Finding the strain along [0001] under uniaxial stress at which Cu5AuSn6 (P-3m1) reaches a given density

Calculations with r2SCAN in VASP are used to find the strain along [0001] under uniaxial stress that brings the density of Cu5AuSn6 (P-3m1) to 8.719 g/cm³, within 0.007 g/cm³. Calculations are available only at the following settings: -1.5, -0.75, 0, +0.75 and +1.5 %.

Starting at 0 %, the value comes out as 8.784 g/cm³. Because stretching a crystal usually lowers its density and the value so far is too high, +1.5 % is the setting to try next. It gives 8.718 g/cm³.

The value falls inside the tolerance around the target, 8.719 g/cm³, and the search ends. Exactly 8.719 g/cm³ would follow at about +1.477 %, by interpolation between the runs.